Which of 13 films that contain niobium has a density of states near the Fermi level of 0.54 states/eV per atom, within 0.03 states/eV per atom? The density of states near the Fermi level is calculated for one candidate at a time with PBEsol in Quantum ESPRESSO 7.5. For each candidate, the mean nearest-neighbour distance is already known from earlier calculations. The values follow.

```
candidate      crystal structure    film  mean nearest-neighbour distance (Å)
Nb2RuWN3(100)               Imm2  10.5 Å                               2.0708
TiNbRu2(110)              P4/mmm   6.5 Å                               2.6218
NbMoN2(11-20)              P-6m2   5.9 Å                               2.0636
HfNbO4(100)              P-42_1m   4.8 Å                               1.9061
TiNbC2(10-10)               R-3m   4.5 Å                               2.0238
NbO2(001)                   C2/m   6.3 Å                               1.9369
Nb2WMo2(110)                C2/m   4.2 Å                               2.4762
NbV2Si6(001)                C222   6.4 Å                               2.5018
NbCu(11-20)            NiAs type   6.0 Å                               2.4165
Nb3CN2(100)                 C2/m   4.7 Å                               2.0871
Nb2CN(11-20)               P-3m1  10.5 Å                               2.1297
Nb6AsP5(010)                Imm2  15.1 Å                               2.4932
NbW(100)                    Cmmm   6.4 Å                               2.6435
```

For films that contain niobium, earlier results link mean nearest-neighbour distance and density of states near the Fermi level. A larger mean nearest-neighbour distance usually comes with a higher density of states near the Fermi level. The next candidate is chosen on this basis. The first calculation, for NbW(100), gives 1.82 states/eV per atom. The result is above the target, so a crystal with a smaller mean nearest-neighbour distance comes next. This is HfNbO4(100), with 1.9061 Å. Its result is 0.41 states/eV per atom. A linear estimate from the last two results gives a mean nearest-neighbour distance of about 1.9741 Å. The nearest remaining candidate is NbO2(001), with 1.9369 Å. Its result is 0.41 states/eV per atom. The result is below the target, so a crystal with a larger mean nearest-neighbour distance comes next. This is NbMoN2(11-20), with 2.0636 Å. Its result is 0.46 states/eV per atom. Since this falls short of the target, the search moves to a larger mean nearest-neighbour distance. Nb3CN2(100) has 2.0871 Å and gives 0.53 states/eV per atom. This is the crystal that was sought. The search ends.